The question is at what share of Bi replaced by Y the volume per atom of Bi2SeO2 (I4/mmm) reaches 18.481 Å³, to within 0.040 Å³. It is answered by calculations with HSE03+SOC in the unnamed plane-wave code. Runs can only be done at 0, 25, 50, 75 and 100 %. Nothing in between is available.

Starting at 25 %, the result is 18.253 Å³. That is too low, and one run does not show which way to go, so a second run is made at 50 %. It gives 17.886 Å³.

The last two runs, joined by a straight line, point to roughly 9 %. Running at 0 %, the nearest available, gives 18.478 Å³. That is within the tolerance of the target, so the search stops here after three runs.